## Searching crystals that contain aluminium for a chosen band gap

Here the goal is a band gap of 5.77 eV, to within 0.20 eV, and the candidates are 13 crystals that contain aluminium. Using GLLB-SC in GPAW, we calculate them one at a time. The structures themselves were not relaxed in these calculations. That step had been done earlier with r2SCAN+D3(BJ). What we already know is the mean atomic mass of each crystal:

```json
[
  {"candidate": "Al2Ga2Se3S (P3m1)", "mean atomic mass (u)": 57.80},
  {"candidate": "AlSe (C2/m)", "mean atomic mass (u)": 52.98},
  {"candidate": "AlBN2 (Pmm2)", "mean atomic mass (u)": 16.45},
  {"candidate": "AlBAs2 (Pmm2)", "mean atomic mass (u)": 46.91},
  {"candidate": "Al2SeS (P3m1)", "mean atomic mass (u)": 41.25},
  {"candidate": "AlPS4 (I222)", "mean atomic mass (u)": 31.03},
  {"candidate": "AlTe (C2/m)", "mean atomic mass (u)": 77.29},
  {"candidate": "AlB7N8 (P-6m2)", "mean atomic mass (u)": 13.42},
  {"candidate": "AlSe (P-6m2)", "mean atomic mass (u)": 52.98},
  {"candidate": "AlB6N7 (Fmm2)", "mean atomic mass (u)": 13.56},
  {"candidate": "AlB7N8 (Cm)", "mean atomic mass (u)": 13.42},
  {"candidate": "ScAlCl6 (R3)", "mean atomic mass (u)": 35.58},
  {"candidate": "Al2Ga6Te3Se3S2 (Pm)", "mean atomic mass (u)": 72.26}
]
```

Past results for crystals that contain aluminium point the way, since a higher mean atomic mass in these crystals has mostly come with a smaller band gap.

The first candidate is Al2Ga6Te3Se3S2, with a band gap of 1.68 eV.

Since the value falls short, we look for a lower mean atomic mass and choose AlB6N7, with 13.56 u. Its result is 5.81 eV.

So this is the crystal we set out to find, and it took two runs to get there.